Which of 11 crystals of space group Pm that contain nitrogen has a band gap of 6.00 eV, within 0.20 eV? Candidates are calculated one at a time with PBE0 in VASP 6.6.1. All structures used here had previously been relaxed with PBEsol.

Known values of mean atomic mass for each candidate are given in the table.

```
candidate,mean atomic mass (u)
Si5GeN8,23.2
Al3BN4,18.5
Ge2SiN4,32.8
ZrSi2N4,29.1
Sc3BN4,25.2
SiGe4SnN8,39.2
MgGaInSnN4,47.9
SiGe3Sn2N8,42.5
Al2GaB5N8,18.1
Si2GeN4,26.4
In3BN4,51.4
```

Earlier results for crystals of space group Pm that contain nitrogen show that those with a higher mean atomic mass mostly have a smaller band gap. This was used to guide the choice.

For the first candidate, Ge2SiN4, the result is 5.21 eV.

Since the value is too low, the next candidate should have a lower mean atomic mass. Si2GeN4 (26.4 u) is chosen and gives 6.03 eV.

This crystal is therefore the one that was looked for.